# Picking from crystals of space group R3m that contain selenium by Fermi velocity

Search among 8 crystals of space group R3m that contain selenium for a Fermi velocity of 5.8 ×10⁵ m/s, tolerance 0.2 ×10⁵ m/s. Each candidate run separately with PBE in FLEUR. Note on geometry. Relaxed earlier with PBEsol, a different method.

Mean atomic mass for all candidates, known beforehand:

```
candidate,mean atomic mass (u)
HgPbTeSe,153.59
ZrAgTeSe,101.42
AuBiSeO,125.23
CrAgTeSe,91.61
KVSe2,62.00
KTiSe2,61.23
AuBiSeS,129.25
AuBiTeSe,153.13
```

Earlier results on crystals of space group R3m that contain selenium: mean atomic mass and Fermi velocity mostly rise together. A higher mean atomic mass usually means a higher Fermi velocity. This guides which candidate to try. Began with KTiSe2, which gives 2.0 ×10⁵ m/s. This is below the target, so a crystal with a higher mean atomic mass is next: AuBiSeO, with 125.23 u. It gives 3.5 ×10⁵ m/s. Too low a result points to a higher mean atomic mass, and AuBiTeSe, at 153.13 u, is calculated next, yielding 7.6 ×10⁵ m/s. The value is too high. With a lower mean atomic mass of 129.25 u, AuBiSeS is next and gives 5.8 ×10⁵ m/s. This is the crystal we were looking for. The search ends.